# Minimum direct gap of Si3N4 (I-43d) as a function of shear strain between [001] and [110]: locating a target value

The aim is to find the shear strain between [001] and [110] at which the minimum direct gap of Si3N4 (I-43d) reaches 3.994 eV, to within 0.010 eV. This is answered with LDA calculations in CP2K. Each structure had already been relaxed with PBE, and these calculations were performed on the resulting geometries. It should be borne in mind that the workflow permits runs at 0, +1.12, +2.25 and +3.38 % alone.

A first calculation at 0 % returns 4.064 eV. Next is +2.25 %, which gives 3.903 eV. It was chosen because the first run, at an extreme of the range, gave a value above the target, so only one side of the range was left to search.

The last two points, joined by a straight line, meet the target at around +1.0 %. Taking the nearest available setting, +1.12 %, the result is 3.990 eV. The result is within tolerance, which concludes the search.